Finding the biaxial strain in the (0001) plane that gives ZnO (wurtzite) a chosen mean nearest-neighbour distance

The task here is to find the biaxial strain in the (0001) plane at which the mean nearest-neighbour distance of ZnO (wurtzite) comes to 1.975 Å, within 0.001 Å. We answer it by calculation with WC in SIESTA. Calculations are available only at the following settings: -0.8, 0, +0.8 and +1.6 %.

We begin at -0.8 % and obtain 1.971 Å. It helps here to recall that stretching a crystal usually moves its atoms apart. The value obtained so far is too low, so the next run uses +0.8 %, on the side this indicates, and yields 1.979 Å.

A linear estimate from the last two runs places the target near 0.00 %. We take the nearest available setting, 0 %, and obtain 1.975 Å. That is within the tolerance, and the search stops here.

Taken together, the runs just described form the sequence shown in the table below.

```
strain (%)	mean nearest-neighbour distance (Å)
-0.8	1.971
0.8	1.979
0	1.975
```